Question for this entry: which of the 10 crystals of two elements reaches a mean nearest-neighbour distance of 2.8097 Å (within 0.0300 Å)? Each candidate gets its own r2SCAN calculation in the unnamed code.

Known beforehand for all candidates: the mean atomic mass, as follows.

```
candidate	structure	mean atomic mass (u)
NbCr2	P6_3/mmc	66
WMo2	P4/mmm	125
Ta3Ru	Cmcm	161
CaTe	rock salt	84
MnZn	CsCl type	60
MgTe	R3m	76
SrF2	P-62m	42
AgW3	Cu3Au type	165
CO2	C222_1	15
Zr3N4	I-43d	47
```

I go by a trend among crystals of two elements: a higher mean atomic mass usually comes with a larger mean nearest-neighbour distance.

First run: WMo2, with a mean nearest-neighbour distance of 2.7330 Å.

To bring the value up I chose Ta3Ru, whose mean atomic mass of 161 u is higher. Its result is 2.7745 Å.

Below target. Next candidate: AgW3, mean atomic mass 165 u, which is higher. It gives 2.8216 Å.

That matches 2.8097 Å within tolerance, so I have my crystal.